We look for the share of Si replaced by Ge that brings the formation energy of Si3SnO8 (C2/m) to -2.45 eV/atom, allowing a deviation of 0.04 eV/atom. The runs are PBEsol calculations carried out in ABINIT. Calculations are available only at 0, 33.3, 66.7 and 100 %, so the answer has to be chosen from among these settings.

The search opens with a run at 66.7 %, which gives -1.93 eV/atom. The value is above the target, but one run alone does not show the direction, so we try 0 % next and obtain -2.43 eV/atom. This meets the target of -2.45 eV/atom within the tolerance, which ends the search.